We look for a crystal among 11 crystals that contain bromine with a longitudinal speed of sound of 3.0 km/s. A result within 0.1 km/s counts. Each candidate is calculated on its own with PET-OMAD-S in UPET 0.3.1.

For each candidate, the mean atomic mass is known in advance. The values are listed here.

| candidate | structure | mean atomic mass (u) |
|---|---|---|
| Cs3KBr4 | Pm-3m | 94.68 |
| Cs2BrCl | Heusler | 95.29 |
| AgBr | rock salt | 93.89 |
| Li4BrCl3 | Pm-3m | 26.75 |
| Rb4Br3F | Pm-3m | 75.07 |
| KBr | rock salt | 59.50 |
| RbKBr2 | P4/mmm | 71.09 |
| CsBr | rock salt | 106.41 |
| RbBr | rock salt | 82.69 |
| Rb3NaBr4 | Pm-3m | 74.88 |
| Na4Br3Cl | Pm-3m | 45.89 |

The choice was guided by earlier results for crystals that contain bromine. In that group, those with a higher mean atomic mass mostly have a lower longitudinal speed of sound.

We start with Cs3KBr4. The result is 2.4 km/s. That value is too low. We move to a lower mean atomic mass and take Rb4Br3F, whose mean atomic mass is 75.07 u. The result is 2.8 km/s. Fitting a straight line to the last two results, we expect the target at a mean atomic mass of about 65.26 u. The best match left is KBr, with 59.50 u. This gives 3.0 km/s. That matches the target of 3.0 km/s within the tolerance. The search ends with this crystal.